Calculations with PBEsol in VASP 6.6.1, done for one candidate at a time, are used to find which of 10 crystals of space group Cmmm has a Fermi velocity of 13.47 ×10⁵ m/s, within 0.07 ×10⁵ m/s.

Earlier calculations give the following values of volume per atom for the candidates.

| candidate | volume per atom (Å³) |
|---|---|
| CuPd3 | 13.84 |
| TiNbSi2 | 14.88 |
| Ag3Ru | 15.87 |
| Fe2GeO | 11.49 |
| Pt3Rh | 14.64 |
| AlTl | 23.18 |
| Ti2AlCu | 14.76 |
| TiAl2W | 15.26 |
| FePt3 | 14.34 |
| AuPd3 | 15.14 |

In earlier results for crystals of space group Cmmm, those with a larger volume per atom were mostly the ones with a higher Fermi velocity. This is used to pick the next candidate. The first candidate is TiAl2W, with a Fermi velocity of 4.20 ×10⁵ m/s. This is too low, so a crystal with a larger volume per atom comes next: AlTl, whose volume per atom is 23.18 Å³. It gives 13.52 ×10⁵ m/s. Since the result falls within the tolerance of the target, this crystal is the answer and the search ends.